The question is at which share of Si replaced by Pb the lattice parameter c of Si2GeSn (Pmm2) equals 5.7940 Å, to within 0.0400 Å. It is answered by PET-OMAD-S calculations carried out in UPET 0.3.1. Runs are available only at the following settings: 0, 25, 50, 75 and 100 %.

At 50 %, the calculated value is 6.1482 Å. Result too high. To establish the direction, the next run is at 25 %: 5.9505 Å. A straight line through the two most recent results crosses the target at approximately 5 %. Calculated at 0 %: 5.7853 Å. This value lies within the tolerance around the target of 5.7940 Å, so the search stops here.

Each run described above appears below, ordered by time of execution.

| share replaced (%) | c (Å) |
|---|---|
| 50 | 6.1482 |
| 25 | 5.9505 |
| 0 | 5.7853 |